Target: an elastic constant C13 of 50.4 GPa for Rb2KNb3O9 (P3m1), within 2.0 GPa. The setting varied is share of Nb replaced by Ta, and each run is carried out with PBEsol in the unnamed code. Calculations can be carried out only at 0, 33.3, 66.7 and 100 %, so any answer is restricted to these settings.

Starting at 66.7 % gives a value of 71.0 GPa. The result exceeds the target. To establish the direction, a further run is made at 33.3 %, returning 59.5 GPa. The last two runs, joined by a straight line, point to about 7 %. Running at the nearest available setting, 0 %, gives 51.2 GPa. This lies within the tolerance, so the search ends.